# Finding the biaxial strain in the (111) plane that gives Fe (bcc) the wanted net spin moment per atom

The aim here is to find the biaxial strain in the (111) plane at which the net spin moment per atom of Fe (bcc) reaches 2.185 μB, within 0.006 μB. The calculations use WC in GPAW. The geometries were not relaxed in this step, but earlier with PBEsol. Calculations were possible only at 0, +1.5, +3 and +4.5 %.

At +1.5 %, the first calculation gives 2.093 μB. The value is below the target. With only one run we cannot tell which direction helps, so we try 0 % as well, which gives 2.061 μB. The straight line through the last two points meets the target at roughly +5.8 %. At +4.5 %, the closest available setting, the result is 2.189 μB. The result is within the tolerance, so the search is complete after three runs in total.